Calculations with PBEsol, performed in VASP, are used to locate the biaxial strain in the (10-10) plane at which ZnHgSeS (P3m1) has a volume per atom of 23.339 Å³, within 0.070 Å³. Within this study, a crystal can be computed at -4.5, -3, -1.5 and 0 % only.

The first run, at −1.5 %, gives 23.552 Å³. It is well established that stretching a crystal usually gives it more volume. As the current result was too high, the setting −4.5 % was the sensible next choice, and it returned 22.874 Å³.

A straight line through the last two runs reaches the target at about −2.4 %. The nearest available setting is −3 %, which gives 23.215 Å³. None of the available settings reproduces 23.339 Å³ within the tolerance. The two adjacent settings −3 % and −1.5 % give results on either side of it. The closest is −3 %, at 23.215 Å³, while a straight line drawn between the two results crosses the target at approximately −2.4 %.